Which of 13 sheets that contain molybdenum has an ionisation energy of 8.0 eV, within 0.1 eV? We calculate the ionisation energy one candidate at a time with PBEsol in GPAW.

For each candidate, the mean nearest-neighbour distance from earlier calculations is as follows.

| candidate | mean nearest-neighbour distance (Å) |
|---|---|
| CdMoSO6 | 1.7436 |
| MoS3 | 2.1899 |
| W2MoSe6 | 2.5198 |
| WMo3Se8 | 2.5166 |
| MoO3 | 1.7509 |
| W3MoO8 | 2.0269 |
| Nb2MoSe3S3 | 2.4679 |
| CdMoTeO6 | 1.8590 |
| WMoSe2S2 | 2.4355 |
| CdMoSeO6 | 1.8039 |
| WMo3S8 | 2.3920 |
| Mo2SeS3 | 2.4095 |
| ZrMo2O8 | 1.7731 |

For sheets that contain molybdenum, earlier results mostly pair a larger mean nearest-neighbour distance with a lower ionisation energy. Candidates are picked with this in mind.

The first candidate is WMoSe2S2, with an ionisation energy of 5.5 eV. Since the result falls short, the next pick has a smaller mean nearest-neighbour distance: CdMoSeO6 at 1.8039 Å, yielding 8.4 eV. A linear estimate based on the last two results gives a mean nearest-neighbour distance of about 1.8910 Å. Of the remaining crystals, CdMoTeO6 is closest at 1.8590 Å, and its result is 8.0 eV. With this result, the crystal that was looked for is found after three runs.